This example searches 17 crystals that contain aluminium for an effective hole mass of 0.464 mₑ, within 0.050 mₑ. Using the unnamed code with r2SCAN, we calculate the candidates one by one.

Earlier calculations already give the band gap of each candidate, as listed in the table below.

| candidate | structure | band gap (eV) |
|---|---|---|
| Al2AsP | P2_1/m | 0.617 |
| Lu6AlGaO12 | R-3 | 4.625 |
| Al3Sb2As | Imm2 | 1.351 |
| Al4InN5 | R-3m | 3.609 |
| YSc3Al2N6 | C2 | 0.923 |
| AlTlAsP | Pmm2 | 0.470 |
| Al3GaIn2P6 | P-4m2 | 1.892 |
| LuScAl2O6 | I-42m | 3.498 |
| Al3BAs2P2 | Fmm2 | 1.276 |
| AlGa2In3As6 | P3m1 | 0.352 |
| Al4CdAs4Se | R3m | 1.938 |
| Sc2AlN3 | R3 | 2.121 |
| AlGa4Sb5 | I-4m2 | 0.632 |
| Al4CdAs4S | R3m | 1.961 |
| TaAlPb2O6 | Fm-3m | 3.214 |
| Sc2AlInO6 | P-6m2 | 3.023 |
| Al4GaInAs2P4 | C2 | 1.763 |

In earlier results for crystals that contain aluminium, the band gap and the effective hole mass have mostly risen together, so that a larger band gap usually means a larger effective hole mass. We follow this pattern when choosing the next candidate.

The search starts with Al4InN5, which gives 0.647 mₑ.

Too high. TaAlPb2O6, with a smaller band gap of 3.214 eV, comes next. It yields 0.465 mₑ.

This crystal therefore meets the target, and the search stops after two runs.